The share of Zn replaced by Mg at which the volume per atom of ZnSiN2 (Pna2_1) equals 10.559 Å³ within 0.020 Å³ is sought. Calculations are carried out with PBEsol in VASP. Only the settings 0, 25, 50, 75 and 100 % are available for runs.

The initial setting is 100 %, for which the calculation gives 10.656 Å³.

With the first run made at a limit of the range and its value too high, settings on only one side are left for consideration. 75 % is selected next. The result is 10.560 Å³. The search therefore ends, the target of 10.559 Å³ having been reached within the tolerance after two runs.